Which of 9 crystals of space group C2/c has a band gap of 2.136 eV, within 0.050 eV? The band gap is calculated for one candidate at a time with HSE06 in VASP 6.6.1. The calculations start from structures relaxed beforehand with PBE. The candidates and their known mean atomic masses are listed here.

| candidate | mean atomic mass (u) |
|---|---|
| KFeTe2 | 87.54 |
| FeH2SeO5 | 24.09 |
| Pb3TeSe2 | 151.19 |
| NbAg3O4 | 60.06 |
| Zr2TiSnS8 | 50.46 |
| CuSbS2 | 62.36 |
| CsFeTe2 | 110.99 |
| RbFeTe2 | 99.13 |
| ZnGeO3 | 37.20 |

In earlier results for crystals of space group C2/c, those with a higher mean atomic mass have mostly shown a smaller band gap. The search makes use of this. CuSbS2 is taken first. Its band gap is 1.831 eV. With the result below the target, Zr2TiSnS8 follows, having a mean atomic mass of 50.46 u, which is lower. Its result is 0.813 eV. Zr2TiSnS8 does not follow the expected tendency: its result moves away from the target, so factors other than the mean atomic mass play a part. With the result below the target, FeH2SeO5 follows, having a mean atomic mass of 24.09 u, which is lower. Its result is 2.107 eV. The result falls within the tolerance of the target, so this is the crystal being sought.